Using PBE+D3 in GPAW 26.7.0, we calculated the band gap of one candidate at a time, looking among 12 crystals of two elements for a value of 6.942 eV within 0.100 eV.

Before the search, we gathered the mean nearest-neighbour distance of each candidate from earlier calculations:

```
candidate,structure,mean nearest-neighbour distance (Å)
SnO2,I4_1/amd,2.07
Cu2S,R-3m,2.21
SiC,P6_3mc,1.89
Li2Se,antifluorite,2.56
AuSn,NiAs type,2.84
MgF2,rutile,2.00
Bi2Te3,R-3m,3.11
GaP,wurtzite,2.38
ZnAg,CsCl type,2.73
SnS2,I-42d,2.42
AlP,wurtzite,2.37
CuBr,zinc blende,2.44
```

Among crystals of two elements, earlier results showed that the band gap was mostly smaller where the mean nearest-neighbour distance was larger. The search followed this trend. The first candidate was SnS2, whose band gap came out as 1.693 eV. Since the value was below the target, the search moved to a smaller mean nearest-neighbour distance with MgF2, at 2.00 Å, which gave 6.952 eV. This crystal fell within the tolerance, so the search was complete after two runs.